Using PBE in GPAW, I searched for the biaxial strain in the (0001) plane at which LuYO3 (P3m1) has a mean nearest-neighbour distance of 2.277 Å, to within 0.003 Å. The available runs cover -1, 0, +1 and +2 % and nothing in between.

The first run, at 0 %, gives 2.253 Å. With the value too low, I used what is known from physics: stretching a crystal usually moves its atoms apart. That pointed me to +2 %, and the run gave 2.283 Å. The target lies between the results at 0 % and +2 %, so I run +1 %, between them. It gives 2.268 Å. The search ends without a match. The target, 2.277 Å, falls between the results for the neighbouring settings +1 % and +2 %, and neither of them is close enough. I list +2 % as the nearest, with 2.283 Å. Interpolating linearly between the two, I would expect the target at about +1.6 %.